**Candidates from crystals that contain bromine with a required band gap**

We look for a crystal among 8 crystals that contain bromine whose band gap is 1.7 eV, to within 0.1 eV. Each candidate is calculated in turn with HSE06@PBE, using GPAW 26.7.0. Before these calculations, all structures were relaxed with r2SCAN+D3(BJ). For all candidates, the mean atomic mass is known in advance. The values are as follows.

\begin{tabular}{lr}
\hline
candidate & mean atomic mass (u) \\
\hline
HBr (Cmc2\_1) & 40.46 \\
HgBr2 (P4\_2/nmc) & 120.13 \\
BiTeBr (Pnma) & 138.83 \\
ZrBr4 (P2/c) & 82.17 \\
Be2Br3Cl (Cm) & 48.86 \\
BiSeBr (Pnma) & 122.62 \\
SiBr4 (P2\_1/c) & 69.54 \\
BiSBr (Pnma) & 106.98 \\
\hline
\end{tabular}

In earlier results for crystals that contain bromine, crystals with a higher mean atomic mass were mostly found to have a smaller band gap. This is taken into account when selecting the next candidate.

1. For HBr, the first crystal calculated, the result is 5.9 eV.
2. Since the value is too high, the next candidate is HgBr2, with a higher mean atomic mass of 120.13 u. Its result is 2.4 eV.
3. A straight line through the last two results places the target at a mean atomic mass of about 136.06 u. The closest remaining candidate is BiTeBr (138.83 u), which gives 1.8 eV.

This crystal is the one sought, and the search ends with three runs in total.